I have 17 films with (10-10) faces to choose from, and I want one with a surface energy of 3.8 J/m² within 0.1 J/m². I compute the surface energy for one candidate at a time, with PET-OMat-S in UPET.

Here are the known values of the mean nearest-neighbour distance for the candidates, taken from earlier calculations.

| candidate | crystal structure | film | mean nearest-neighbour distance (Å) |
|---|---|---|---|
| LaY(10-10) | R-3m | 7.4 Å | 3.46 |
| ScInN2(10-10) | R-3m | 5.6 Å | 2.10 |
| Ce2ZrO6(10-10) | P-3m1 | 13.0 Å | 2.16 |
| TiAl(10-10) | P-3m1 | 5.1 Å | 2.69 |
| NbMn(10-10) | R-3m | 6.0 Å | 2.42 |
| ZnHgS2(10-10) | P6_3mc | 6.8 Å | 2.35 |
| FeCo2Si6(10-10) | P-3m1 | 13.0 Å | 2.30 |
| CoCu2Au3Sn6(10-10) | P-3m1 | 10.8 Å | 2.64 |
| Ta2GaC(10-10) | P6_3/mmc | 13.4 Å | 2.31 |
| PdPtSi(10-10) | P-62m | 11.2 Å | 2.43 |
| CdTe(10-10) | wurtzite | 11.9 Å | 2.82 |
| NiRuSi(10-10) | P-62m | 17.3 Å | 2.40 |
| Mg5In(10-10) | P-62m | 9.6 Å | 3.09 |
| ZnSe(10-10) | wurtzite | 13.8 Å | 2.44 |
| NbN(10-10) | NiAs type | 10.2 Å | 2.19 |
| Tc(10-10) | hcp | 7.1 Å | 2.65 |
| LiC6(10-10) | P6/mmm | 11.2 Å | 1.52 |

To choose the next candidate, I relied on earlier results for films with (10-10) faces: in these, a larger mean nearest-neighbour distance mostly comes with a lower surface energy. The first calculation, for Tc(10-10), gives 2.6 J/m². The value is too low. So the next pick is Ce2ZrO6(10-10), whose mean nearest-neighbour distance is smaller, at 2.16 Å. It gives 1.2 J/m². Against the rule of thumb, Ce2ZrO6(10-10) took the result further from the target. The mean nearest-neighbour distance is clearly not the only factor, and the search goes on. Since the result is too low, I moved to LiC6(10-10), whose mean nearest-neighbour distance is smaller at 1.52 Å. The result is 3.8 J/m². I therefore ended the search here, since this is the crystal I set out to find.